Using PET-OMat-S in UPET, we search for the biaxial strain in the (001) plane at which the mean nearest-neighbour distance of Ba2CaMoO6 (Fm-3m) equals 2.1932 Å, give or take 0.0010 Å. Calculations are available only at -3, -1.5, 0, +1.5 and +3 %, so the answer has to be one of these settings.

The first run, at 0 %, gives 2.1865 Å. Because stretching a crystal usually moves its atoms apart and the current value is too low, the search moves to +3 %. The result there is 2.1932 Å. That is close enough to 2.1932 Å, and the search stops after two runs.